Finding the strain along [001] under uniaxial stress that gives GaSbTe2Se (Imm2) a target volume per atom

Calculations with PBEsol in VASP 6.6.1 are used to find out at which strain along [001] under uniaxial stress the volume per atom of GaSbTe2Se (Imm2) equals 26.568 Å³, to within 0.007 Å³. No run can be made at settings other than 0, +0.5, +1 and +1.5 %.

The first run, at 0 %, gives 26.522 Å³.

So far the value is too low. It is known that stretching a crystal usually gives it more volume, and this points to +0.5 % as the next setting. The run there returns 26.567 Å³. This result is within the tolerance, so the search ends here.